Searching over the share of Bi replaced by Sb for a target lattice parameter c in InBi (P4/nmm)

For InBi (P4/nmm), which share of Bi replaced by Sb gives a lattice parameter c of 4.7943 Å, to within 0.0080 Å? Calculations with PBEsol, run in the unnamed code, will tell us. Calculations are possible at 0, 25, 50, 75 and 100 %, but not at any setting in between.

The first calculation is made at 100 % and gives 4.7529 Å. At the extreme setting the value is too low. With no setting further out to try, the search has to continue on the opposite side, and 75 % is the next candidate. Its result is 4.7995 Å. This result is close enough to the target, so no further runs are needed. If we interpolate between the runs, exactly 4.7943 Å corresponds to about 77.8 %.